This section determines the biaxial strain in the (0001) plane at which NiO (R-3m) has a mean nearest-neighbour distance of 2.1086 Å, within 0.0020 Å, using rigid-ion Morse in LAMMPS 22 Jul 2025. Only the following settings are available for the runs: -1.5, 0, +1.5 and +3 %.

The first run, at +3 %, gives 2.1235 Å. Because stretching a crystal usually moves its atoms apart, a value that is too high calls for a move toward 0 %. The run there gives 2.0948 Å.

Drawing a straight line through the last two results puts the target near +1.4 %, so the next run is at +1.5 %. It gives 2.1090 Å. That is close enough to 2.1086 Å, so the search stops after three runs.